**Screening of crystals of space group C2/m that contain sulfur for a prescribed maximum zone-centre phonon frequency without LO shift**

Among 8 crystals of space group C2/m that contain sulfur, a crystal with a maximum zone-centre phonon frequency without LO shift of 346 cm⁻¹ (tolerance 2 cm⁻¹) is sought. Each candidate is calculated separately with PBE+D3(BJ) in GPAW.

Table: volume per atom of each candidate, taken from earlier calculations.

```
candidate  volume per atom (Å³)
HfSeS                      22.9
As2S3                      20.4
GeSeS                      20.8
ZrSeS                      23.0
In2SeS                     24.3
SnSeS                      24.1
PtSnS4                     20.1
InS                        22.9
```

Earlier results for crystals of space group C2/m that contain sulfur show that those with a larger volume per atom mostly have a lower maximum zone-centre phonon frequency without LO shift. This guides the choice of candidates.

The search begins with ZrSeS, which gives 312 cm⁻¹. To raise the result, GeSeS is chosen, whose volume per atom is smaller (20.8 Å³). Its value is 346 cm⁻¹. This is the crystal that was looked for. No further candidates are examined.